# Adjusting the band gap of ScNbN2O (Cmmm) by varying the strain along [010] under uniaxial stress

The question here is which strain along [010] under uniaxial stress gives ScNbN2O (Cmmm) a band gap of 2.12 eV, to within 0.01 eV. Calculations with HSEsol, run in VASP 6.6.1, are used to answer it. The geometries come from a prior relaxation with PBE, a method other than the one used for the properties. Within this protocol, a run can be made at each of -1, 0, +1 and +2 %, and at no setting outside this list.

The first run, at +2 %, gives 2.21 eV. The value obtained at the extreme setting used first is too high. This leaves only the settings on one side to be examined, beginning with 0 %, for which the calculation gives 2.16 eV. A linear estimate from the last two points puts the target near -1.6 %, so the run is made at -1 %, the closest setting available, and gives 2.12 eV. With this the target of 2.12 eV is met within the tolerance, and the search is complete.